AlF3 (ReO3 type): setting the band gap by strain along [001] under uniaxial stress

The question is which strain along [001] under uniaxial stress brings the band gap of AlF3 (ReO3 type) to 7.440 eV, within 0.020 eV. Calculations with PW91 in PySCF answer it. Structure relaxation used a different method: PBEsol. Runs are possible only at -1.5, 0, +1.5 and +3 %.

The first run, at 0 %, gives 7.700 eV. The result lies above the target. With one point, the trend is unknown. The next run, at +3 %, gives 7.435 eV.

The result lies within the tolerance. No further runs are needed. Between the runs, the value 7.440 eV would fall at roughly +2.94 %.